Candidate search for a specified minimum direct gap among crystals of space group P6_3/mmc

This search looked for a crystal among 8 crystals of space group P6_3/mmc whose minimum direct gap was 1.326 eV to within 0.070 eV. Each candidate was calculated separately with LDA (VWN) in FLEUR. Before these calculations, the structures had been relaxed with rVV10.

Values of mean atomic mass, available in advance for all candidates, are listed here.

| candidate | mean atomic mass (u) |
|---|---|
| MoSe2 | 84.63 |
| GaN | 41.87 |
| MoTe2 | 117.05 |
| WS2 | 82.65 |
| BN | 12.41 |
| AlN | 20.49 |
| WSe2 | 113.93 |
| WTe2 | 146.35 |

The choice was guided by earlier results for crystals of space group P6_3/mmc: in most of them, a higher mean atomic mass came with a smaller minimum direct gap.

The first candidate was AlN, with a minimum direct gap of 2.581 eV.

To bring the value down toward the target, MoSe2 was taken next for its higher mean atomic mass of 84.63 u. The result was 1.302 eV.

With a result within the tolerance around the target of 1.326 eV, this crystal was taken as the match after two runs.